Calculations with MACE-MPA-0+D3(BJ) in MACE are used to answer one question: at which share of In replaced by Ga does In2O3 (R-3c) reach a volume per atom of 9.911 Å³, within 0.200 Å³? Runs can only be made at 0, 25, 50, 75 and 100 %.

A first calculation at 50 % gives 11.215 Å³.

Too high. Since one run gives no direction, the next run is at 25 %, and it yields 12.114 Å³.

From the last two points, a straight line predicts the target at roughly 86 %. At 75 %, the nearest available setting, we get 10.538 Å³.

A straight line through the last two runs reaches the target at about 95 %. The nearest available setting is 100 %, which gives 9.786 Å³.

That is close enough to 9.911 Å³, and we can stop here.